## Finding a crystal with a wanted band gap among crystals of space group Cm

Which of the 14 crystals of space group Cm reaches a band gap of 1.67 eV, within 0.10 eV? We answer this by calculating candidates one at a time with r2SCAN in VASP 6.6.1. The crystal structures were relaxed beforehand with PBEsol, a different method from the one used for these values.

To guide the choice, the table gives the mean atomic mass of every candidate, which we already have.

```
candidate	mean atomic mass (u)
Sc3AlGaBN6	27.2
AlGa2InAs4	72.6
Al2InB3N6	23.8
Ge3Sn	84.1
Ta3Nb3CN5	75.3
Sc2AlN3	26.5
In4Ag6AuPd	117.5
MnCdSeS	69.6
ZrSnPb2O6	72.0
Mg6TeSe2S3	44.0
Pd8Si7Ge	70.0
YAl3N4	28.2
LaScTa2O8	56.1
YAl2Ga2InN6	40.1
```

A useful guide comes from earlier results for crystals of space group Cm: where the mean atomic mass is higher, the band gap is mostly smaller.

1. The first candidate is YAl2Ga2InN6, and its band gap comes out as 2.14 eV.
2. Since the value is too high, we picked Mg6TeSe2S3, which has a higher mean atomic mass of 44.0 u. The result is 2.64 eV.
3. Against the rule of thumb, Mg6TeSe2S3 takes us further from the target. Clearly the mean atomic mass is not the only factor. Since the value is too high, we picked MnCdSeS, which has a higher mean atomic mass of 69.6 u. The result is 1.62 eV.

We stop with MnCdSeS, whose result of 1.62 eV is close enough to 1.67 eV. It took three runs.